We want a crystal with a Debye temperature of 564.14 K, to within 10.00 K, from a list of 10 crystals of space group Pm that contain nitrogen. The calculations, with PBE in VASP, go one candidate at a time.

Previous calculations have established the volume per atom of every candidate. These values are collected in the following table.

| candidate | volume per atom (Å³) |
|---|---|
| Al3GaP2N2 | 15.21 |
| GaAl3N4 | 10.91 |
| Al2GaInN4 | 12.15 |
| AlGaB2N4 | 8.56 |
| AlInB2N4 | 10.48 |
| AlGaIn2N4 | 13.57 |
| ScAl2GaN4 | 11.88 |
| Si3Ge2SnN8 | 12.16 |
| Ga2In2AsN3 | 16.50 |
| Al3BP2N2 | 13.30 |

The choice of candidates is guided by what earlier results show for crystals of space group Pm that contain nitrogen: a larger volume per atom usually comes with a lower Debye temperature. For GaAl3N4, tried first, the Debye temperature is 811.12 K. This is too high, so the next candidate should have a larger volume per atom: Al3GaP2N2, with 15.21 Å³. It gives 601.85 K. Joining the last two results with a straight line points to a volume per atom near 15.98 Å³. The closest remaining candidate is Ga2In2AsN3, at 16.50 Å³, which yields 371.90 K. That is where the search ends without a match. Judging by the results so far and the rule that guided the search, the crystal we are after should have a volume per atom between 15.21 Å³ and 16.50 Å³, yet none of the candidates not yet tried falls in that range. The closest result, 601.85 K, came from Al3GaP2N2.